Suppose we need the lattice parameter a of Pd4SiGe (P-6m2) to be 4.246 Å, within 0.001 Å. Calculations with PBE in GPAW tell us which pressure achieves this. Calculations are available only at the following settings: 0, 1.5, 3, 4.5 and 6 GPa.

A first calculation at 0 GPa yields 4.253 Å. The value so far is too high. Since pressure usually shortens the lattice parameters, the next setting to try is 1.5 GPa, which gives 4.246 Å. This is within the tolerance, so 1.5 GPa, with 4.246 Å, answers the question after two runs.